# Finding the crystal among crystals of four elements with the wanted mean nearest-neighbour distance

Among 13 crystals of four elements, we are looking for a mean nearest-neighbour distance of 2.9134 Å, within 0.0300 Å, calculating one candidate after another with r2SCAN+rVV10 in VASP 6.6.1.

The mean atomic mass is already known for every candidate and is listed below.

| candidate | mean atomic mass (u) |
|---|---|
| TaW2MoS8 (Pmm2) | 75.09 |
| BaAl2PbO6 (P4/mmm) | 49.45 |
| AlGaSbAs (R3m) | 73.35 |
| AlGaIn2As4 (P-42m) | 78.25 |
| Ge2BiSbTe5 (P3m1) | 123.78 |
| GeSb2Te3Se (Pm) | 111.13 |
| ZnHgTeSe (R3m) | 118.14 |
| WMoSe2S2 (P-6m2) | 83.64 |
| GaGe2SbTe5 (R3m) | 108.30 |
| Y6ScGaN8 (P2/m) | 47.51 |
| BaLaAlO4 (I4mm) | 52.46 |
| Sn3Sb6Te7Se5 (P1) | 113.08 |
| Y3Al3Ni2Pd (P-6) | 63.50 |

Among crystals of four elements, a higher mean atomic mass has mostly gone with a larger mean nearest-neighbour distance in earlier results, so that is our guide here.

Our first calculation, for Y6ScGaN8, gives 2.3502 Å.

The result is below the target, so the next pick has a higher mean atomic mass. That is GaGe2SbTe5, with 108.30 u, and it gives 2.8540 Å.

Going by a linear estimate from the last two results, the target lies at a mean atomic mass of about 115.47 u. The best match left is Sn3Sb6Te7Se5 at 113.08 u, giving 2.9296 Å.

So this is the crystal we were looking for, and the search ends after three runs.